We're looking among 14 crystals of space group Pm for one with a Young's modulus of 103.3 GPa, to within 10.0 GPa. We work through them one by one, using MACE-MPA-0 in MACE 0.3.16.

Earlier calculations give us the volume per atom for each candidate, listed here:

```
candidate      volume per atom (Å³)
HfSi2SnO8                    10.223
NaLiSc2Hf4O12                11.915
BaSrIn2As2                   31.237
La2LuYO6                     15.074
ZnCd2HgTe4                   34.938
Mg3Zn3TeSe3S2                25.195
ZrHfIrP                      17.728
Si4Ge3SnPb3C5                18.012
Li4Hg2SiGeO8                 12.214
Co4W4B2AsP                   11.383
Al2In2AsP3                   24.123
Ti2V2CN                      11.789
Ti2Nb2CN                     13.261
HfTi2Co3SiGe2                14.037
```

So to pick the next candidate, we lean on what earlier results show for crystals of space group Pm: those with a larger volume per atom mostly have a lower Young's modulus. The first candidate is NaLiSc2Hf4O12, which gives 224.3 GPa. The value being too high, the search turns to Si4Ge3SnPb3C5, which has a larger volume per atom (18.012 Å³). Its calculated value is 72.2 GPa. From a straight line through the last two results, the target sits at about 16.765 Å³ in volume per atom. Nearest of the remaining candidates is ZrHfIrP (17.728 Å³), which gives 178.0 GPa. Think of it as a window on volume per atom, from 17.728 Å³ up to 18.012 Å³. The results so far, together with the rule behind the search, say the crystal for 103.3 GPa belongs in there. No candidate we still have untried is inside the window. Si4Ge3SnPb3C5 is the closest, with 72.2 GPa.